The task is to find which of 10 sheets that contain selenium has an electron affinity of 3.889 eV, within 0.060 eV. The electron affinity is calculated for one candidate at a time with rev-vdW-DF2 in VASP. The crystal structures were relaxed beforehand with a different method, PBE+D3(BJ).

The following table lists the band gap for each candidate, taken from earlier calculations.

```
candidate          form  band gap (eV)
ZrHf2Se6       2 layers           0.33
Zr2HfSe6       2 layers           0.28
GeSnSe4    single layer           0.20
HfSe2          5 layers           0.33
MoSe2      single layer           1.56
GaSe           3 layers           1.17
MoSeS      single layer           1.68
WMoSe2S2   single layer           1.73
Bi2Te2Se   single layer           0.87
WMoSe4     single layer           1.52
```

The choice of candidate follows a trend from earlier results for sheets that contain selenium: where the band gap is larger, the electron affinity is mostly smaller. The search starts with Zr2HfSe6, which gives 5.371 eV. To lower the result, the search moves to a larger band gap, choosing MoSeS (1.68 eV). Its result is 4.099 eV. Too high. The next candidate, WMoSe2S2, has a larger band gap of 1.73 eV and gives 3.945 eV. The result is close enough to the target, and the search stops at this crystal.